Exercise: which of 10 crystals of space group Pa-3 that contain oxygen has a bulk modulus of 260.64 GPa, within 6.00 GPa? The bulk modulus is calculated one candidate at a time with PBEsol in the unnamed code.

Earlier calculations give the following values of mean nearest-neighbour distance for the candidates.

\begin{tabular}{lr}
\hline
candidate & mean nearest-neighbour distance (Å) \\
\hline
AlHO2 & 1.3792 \\
IrO2 & 1.9897 \\
WO2 & 2.0258 \\
ScHO2 & 1.4423 \\
TlHO2 & 1.4821 \\
GeO2 & 1.9249 \\
LuHO2 & 1.4743 \\
HfO2 & 2.1014 \\
InHO2 & 1.4566 \\
NbO2 & 2.0558 \\
\hline
\end{tabular}

For crystals of space group Pa-3 that contain oxygen, earlier results indicate that the bulk modulus is mostly higher where the mean nearest-neighbour distance is larger. The choice of candidates follows this trend. Start with InHO2. The result is 167.88 GPa. The result falls short of the target. We therefore choose IrO2, whose mean nearest-neighbour distance is larger (1.9897 Å), and obtain 327.58 GPa. This result is too high. A crystal with a smaller mean nearest-neighbour distance is tried next. That is LuHO2, with a mean nearest-neighbour distance of 1.4743 Å. It gives 164.37 GPa. This is too low, so a crystal with a larger mean nearest-neighbour distance is tried next: GeO2, whose mean nearest-neighbour distance is 1.9249 Å. It gives 257.37 GPa. This is the required crystal. The search took four runs.